The task is to find the biaxial strain in the (010) plane at which MnFe2 (Fmmm) has a density of 8.380 g/cm³, to within 0.020 g/cm³. I use PET-OMat-S in UPET for the runs. The workflow only runs at a fixed set of settings, so I can choose among -1.6, -0.8, 0, +0.8 and +1.6 % and no other values.

The first run, at 0 %, gives 8.212 g/cm³. The value so far is too low. Since stretching a crystal usually lowers its density, I moved to -1.6 %, which gave 8.386 g/cm³. The value is within the tolerance, which completes the search in two runs.